The task is to find the biaxial strain in the (001) plane at which WMoSi3Ge (Pm) has an in-plane stress of 9.4 GPa, to within 1.0 GPa. The calculations use PBEsol in VASP. The available settings are -2, -1, +1 and +2 %, and no others can be used for a run.

Our first calculation is at -1 %. It gives -5.0 GPa.

At this point the value is too low. Recall that more stretching needs more tensile stress. Following this, we move to +1 %, which gives 4.7 GPa.

Fitting a straight line through the last two results gives about +2.0 %. The next run is at +2 %, as close as we can get, and it gives 9.0 GPa.

Since this lies within the tolerance, we stop here.